To identify which of 10 crystals that contain aluminium reaches a Young's modulus of 144.9 GPa within 6.0 GPa, the Young's modulus is calculated candidate by candidate with PET-OMat-S as implemented in UPET. For each candidate, the mean nearest-neighbour distance obtained in earlier calculations is given in the table below.

| candidate | mean nearest-neighbour distance (Å) |
|---|---|
| Al3Ga2InAs2P4 (Cm) | 2.41 |
| ZrHfAlPt (F-43m) | 2.88 |
| Al3GaIn2P6 (P3m1) | 2.41 |
| Nb3AlNiMo3 (Pmm2) | 2.58 |
| AlBAs2 (P3m1) | 2.21 |
| Al3AgAsPTe2 (I2_12_12_1) | 2.53 |
| ScAl2GaIn2N6 (Cm) | 1.99 |
| Al3NiAg2 (P4/mmm) | 2.67 |
| Al2In4Sb3P3 (Cm) | 2.59 |
| Al3In9S14 (Pm) | 2.52 |

In earlier results for crystals that contain aluminium, crystals with a larger mean nearest-neighbour distance were mostly found to have a lower Young's modulus, and this was taken into account in choosing the next candidate.

The search is begun with Al3In9S14, giving 39.6 GPa.

To raise the result, a crystal with a smaller mean nearest-neighbour distance is selected: AlBAs2 (2.21 Å). Its calculation yields 146.4 GPa.

This crystal meets the target within the tolerance and is thus the one being looked for.